Among 14 point defects in crystals that contain tellurium, we look for a change in volume per atom of 5.36 % within 0.30 %, running LDA calculations in CP2K for one candidate at a time.

Earlier calculations provide the distance to the site's neighbours of each candidate, listed below.

| candidate | crystal structure | defect | mean distance to neighbours (Å) |
|---|---|---|---|
| GeBi2Sb2Te7 | P-3m1 | P-doped, cell of 36 atoms | 2.78 |
| Ge4SnTe4S | R3m | I-doped, cell of 30 atoms | 3.01 |
| Mo4Te7Se | P3m1 | 4.76% Sb | 2.70 |
| Al2TeSe | P3m1 | I-doped, cell of 32 atoms | 2.85 |
| Sn2TeS | R-3m | Cu-doped, cell of 28 atoms | 2.74 |
| Sn4Te3Se | C2/m | 25% Al | 2.85 |
| Al4TeSeS2 | P3m1 | Zn-doped, cell of 32 atoms | 2.39 |
| K4TeSe | R-3m | 25% I | 3.58 |
| SnTe | rock salt | Cl-doped, cell of 32 atoms | 3.11 |
| Mo2Te3S | Cm | 16.7% P | 2.40 |
| Zn3HgTe4 | Amm2 | 25% Sb | 2.64 |
| Ge2TeS | Pm | 25% P | 2.44 |
| Mo2Te2SeS | P3m1 | 12.5% Sb | 2.75 |
| GeSb2Te2Se2 | R-3m | As-doped, cell of 28 atoms | 2.87 |

Among point defects in crystals that contain tellurium, a larger distance to the site's neighbours mostly goes with a larger change in volume per atom, according to earlier results. The search uses this to pick candidates. The search begins with I-doped Al2TeSe. Its change in volume per atom is −0.13 %. To bring the value up, we take K4TeSe with 25% I, a crystal with a larger distance to the site's neighbours of 3.58 Å. The result is 5.31 %. This crystal meets the criterion, and the search closes.